At which share of As replaced by P does the density of ThAsTe (P4/nmm) reach 8.465 g/cm³, to within 0.030 g/cm³? Calculations with SevenNet-l3i5 in SevenNet 0.13.0 can answer that. Here the choice is restricted: a run can be set up at 0, 25, 50, 75 and 100 %, but nowhere else.

Starting at 100 %, the calculation gives 8.183 g/cm³. With the first run at a limit of the range and its value too low, the remaining candidates all lie on one side. Trying 50 % next gives 8.450 g/cm³. That meets the target within the tolerance, so no further runs are needed.